We want to find, among 15 crystals of space group P3m1, one whose density of states near the Fermi level is 0.575 states/eV per atom to within 0.010 states/eV per atom. Each candidate is calculated in turn with LDA (VWN) in FLEUR. The crystal structures used here had been relaxed beforehand with rev-vdW-DF2.

Each candidate's mean atomic mass is known in advance, as shown in the following table.

| candidate | mean atomic mass (u) |
|---|---|
| HfC | 95.3 |
| VGe2SbTe5 | 106.2 |
| Si2Ge2SnC | 55.4 |
| TaPtSnS6 | 76.3 |
| SiC | 20.0 |
| VGe2SbSe5 | 79.2 |
| NbWTeSe3 | 106.9 |
| NbSnSe2S2 | 72.3 |
| Ge3Se5S | 71.6 |
| ReMoTeSe3 | 107.8 |
| TaMoSeS3 | 75.3 |
| CuGeSb2S5 | 60.0 |
| Ge2SeS3 | 53.4 |
| ZrTeSe | 99.3 |
| TiWSe2S2 | 75.6 |

For crystals of space group P3m1, earlier results suggest that the mean atomic mass and the density of states near the Fermi level mostly rise together, so those with a higher mean atomic mass tend to have a higher density of states near the Fermi level. This guides the choice. The search begins with ZrTeSe, at 0.243 states/eV per atom. Below target. The next choice is ReMoTeSe3, with a higher mean atomic mass of 107.8 u. Its result is 0.578 states/eV per atom. This is within the tolerance, so ReMoTeSe3 is the answer, with a value of 0.578 states/eV per atom.